This brief records a search among 14 crystals that contain oxygen for a volume per atom of 14.4 Å³ (tolerance 0.1 Å³). Each candidate is calculated in turn with the chgnet package at the CHGNet 0.3.0 level. The table below gives the known mean atomic mass for every candidate.

| candidate | mean atomic mass (u) |
|---|---|
| Sr2MgMoO6 (I4/m) | 39 |
| LiTiO2 (I4_1/amd) | 22 |
| Sr2ZrNbO6 (I4/m) | 46 |
| BaCaNb2O6 (P4/mmm) | 46 |
| TiVO4 (I-4m2) | 27 |
| HfWO5 (I4mm) | 63 |
| TiSnPb2O6 (P4/mmm) | 68 |
| Ba2HfTiO6 (P4/mmm) | 60 |
| NaLaTaAlO6 (F-43m) | 47 |
| Fe3AsO7 (R3m) | 32 |
| MgCo2O3 (P3m1) | 32 |
| La2TiNiO6 (Fm-3m) | 48 |
| Sr3Hf2O7 (I4/mmm) | 61 |
| TaNbV2O8 (P-1) | 42 |

The selection is guided by a trend seen in earlier results for crystals that contain oxygen: those with a higher mean atomic mass tend to have a larger volume per atom.

1. The first candidate is La2TiNiO6, with a volume per atom of 12.2 Å³.
2. The result is too low, so a crystal with a higher mean atomic mass is taken next: Sr3Hf2O7, with a mean atomic mass of 61 u. It gives 15.0 Å³.
3. A linear estimate places the target at a mean atomic mass of about 58 u. The closest remaining choice, Ba2HfTiO6 with 60 u, returns 14.0 Å³.

Result: no crystal found. Judging by the results so far and the rule that guided the search, the mean atomic mass of the sought crystal is expected to lie between 60 u and 61 u. No untried candidate lies in this interval. The closest result was 14.0 Å³, for Ba2HfTiO6.